## Screening films that contain niobium by work function

The task is to find, among 14 films that contain niobium, a crystal with a work function of 4.410 eV, to within 0.060 eV. Each candidate is calculated separately with PBEsol in Quantum ESPRESSO. Previous calculations provide the mean nearest-neighbour distance of each candidate. The table lists them.

| candidate | crystal structure | film | mean nearest-neighbour distance (Å) |
|---|---|---|---|
| Nb3Cd2(001) | – | 8 Å, Cd at the surface | 2.8610 |
| Nb2CrCN2(001) | Immm | 13.8 Å | 2.0868 |
| Nb2PC(11-20) | P6_3/mmc | 4.9 Å | 2.2248 |
| Nb4N3(100) | I4/mmm | 8.7 Å | 2.1185 |
| NbSi2(001) | I4/mmm | 4.1 Å | 2.4857 |
| TiNbCu2(110) | P4mm | 4.4 Å | 2.5347 |
| TaNbW2Mo2(010) | Amm2 | 4.5 Å | 2.5992 |
| TaNb2C3(010) | Immm | 6.7 Å | 2.1492 |
| NbV2Si6(001) | C222 | 6.4 Å | 2.5018 |
| TiNbSi4(010) | Amm2 | 7.0 Å | 2.4648 |
| NbN(10-10) | NiAs type | 5.1 Å | 2.1170 |
| NbW2Mo2(010) | Fmm2 | 6.7 Å | 2.6851 |
| Ti2NbN3(110) | I4/mmm | 6.4 Å | 2.0445 |
| Nb3CN2(001) | Immm | 14.1 Å | 2.1386 |

Earlier results for films that contain niobium show that those with a larger mean nearest-neighbour distance mostly have a larger work function. This guides the choice of the next candidate. The search begins with TaNb2C3(010), which gives 3.624 eV. The result falls short of the target. We pick a crystal with a larger mean nearest-neighbour distance, NbSi2(001) at 2.4857 Å, and obtain 4.383 eV. This is the crystal the search was looking for.